## Search over biaxial strain in the (0001) plane for a chosen band gap of SiC (wurtzite)

The target is a band gap of 2.09 eV for SiC (wurtzite), with a tolerance of 0.02 eV. The setting varied is the biaxial strain in the (0001) plane. Each run uses PBE in Elk. Before these calculations, all structures were relaxed with r2SCAN. Calculations are available only at -1.5, -0.75, 0, +0.75 and +1.5 %.

At 0 %, the first run gives 2.28 eV.

This value is too high. One run does not show which way to go. A second run is therefore made at +0.75 %. It gives 2.36 eV.

A linear estimate from the last two runs puts the target near -1.78 %. The closest setting that can be used is -1.5 %. The run there gives 2.09 eV.

The tolerance is met. The search took three runs in total.